The goal here is to find, among 11 crystals of space group R-3m, a crystal with an elastic constant C12 of 85.65 GPa, within 4.00 GPa. Each candidate is calculated separately with PET-OMat-S in UPET.

Earlier calculations give the mean nearest-neighbour distance for every candidate, as shown in the following table.

| candidate | mean nearest-neighbour distance (Å) |
|---|---|
| AuIrS2 | 2.33 |
| TiNbAl2Co4 | 2.53 |
| Rb2Na2PCl | 2.97 |
| Ga2FePt4Re | 2.61 |
| CoNi2RuSi8 | 2.35 |
| Sc5Ga2N7 | 2.22 |
| NbCr4C5 | 2.06 |
| BeSnSe2 | 2.65 |
| ZrHfV2H8 | 1.88 |
| CuPdGe4 | 2.56 |
| Ge2Pb3Se5 | 2.96 |

Earlier results for crystals of space group R-3m show that those with a larger mean nearest-neighbour distance mostly have a lower elastic constant C12. We use this to guide the choice of the next candidate.

The first candidate is TiNbAl2Co4, with an elastic constant C12 of 107.30 GPa.

Since the result is above the target, we look for a larger mean nearest-neighbour distance. BeSnSe2, at 2.65 Å, gives 55.20 GPa.

Drawing a straight line through the previous two points, the target should be near a mean nearest-neighbour distance of 2.58 Å. The nearest remaining candidate is CuPdGe4, at 2.56 Å, which gives 86.05 GPa.

This result meets the tolerance, so this crystal is the one we wanted.